### Adjusting the Drude plasma energy of Ru (hcp) by varying the pressure

For Ru (hcp), the pressure is to be found at which the Drude plasma energy comes to 9.234 eV ± 0.010 eV. Each setting is calculated with r2SCAN in the unnamed code. The possible settings for a run are limited to 0, 2.5, 5, 7.5 and 10 GPa, so the answer has to be found among these values.

Run 1 is made at 0 GPa. It gives 8.988 eV. The starting setting was the most extreme one available, and the value it produced was too low. It follows that the answer must lie among the settings on one side only. The next step therefore takes 2.5 GPa, with the result 9.052 eV.

Assuming a straight-line dependence through the last two runs, the target would be met at about 9.6 GPa. At 10 GPa, the nearest available setting, the result is 9.232 eV. The deviation from the target is now within the tolerance. The search therefore ends after three runs.